We looked for a crystal with a minimum direct gap of 2.7 eV, within 0.1 eV, among 10 crystals of space group P4/mmm. Each candidate was calculated in turn with LDA in VASP.

The formation energy of each candidate was known from earlier calculations and is listed in the following table.

| candidate | formation energy (eV/atom) |
|---|---|
| Li5InTeN2 | -0.54 |
| CsLiPb2Cl6 | -1.41 |
| YInF6 | -3.47 |
| RbNaPb2F6 | -2.49 |
| Ba3ZrHf2O9 | -3.79 |
| K2TaNbO6 | -3.01 |
| RbLiPb2Cl6 | -1.37 |
| ScHF2 | -2.87 |
| BaTi2PbO6 | -3.10 |
| Sr2NbAlO6 | -3.41 |

For crystals of space group P4/mmm, earlier work had found that the minimum direct gap tended to be smaller when the formation energy was higher. This served as a guide in choosing candidates.

1. The first crystal calculated was RbLiPb2Cl6. Its minimum direct gap came out at 1.5 eV.
2. The result fell short of the target, and a candidate with a lower formation energy was chosen, ScHF2 at -2.87 eV/atom. This gave 2.7 eV.

This result met the target of 2.7 eV within the tolerance, so the crystal sought had been identified after two runs.